We search 8 crystals of space group Cm that contain arsenic for a minimum direct gap of 0.872 eV, allowing 0.040 eV. One candidate at a time is calculated with PBE+D3 in CP2K.

Before the search, the mean nearest-neighbour distance of each candidate is known from previous calculations, as listed below.

```
candidate   mean nearest-neighbour distance (Å)
AlGa2SbAs2                               2.5066
AlGa3AsP3                                2.3793
Al2GaBAs4                                2.3088
Al2InAs2P                                2.4436
AlGaInAs3                                2.4982
Al2GaAs2P                                2.4093
Cs4As3Cl3                                3.0960
Al6Sb5As                                 2.6167
```

Guide for the search: in earlier results for crystals of space group Cm that contain arsenic, a larger mean nearest-neighbour distance mostly came with a smaller minimum direct gap. Starting with Al2GaAs2P, the minimum direct gap comes out as 1.677 eV. Above the target: the next choice is Al6Sb5As, with a larger mean nearest-neighbour distance of 2.6167 Å, giving 0.855 eV. The match is within the tolerance, so the search over crystals is complete.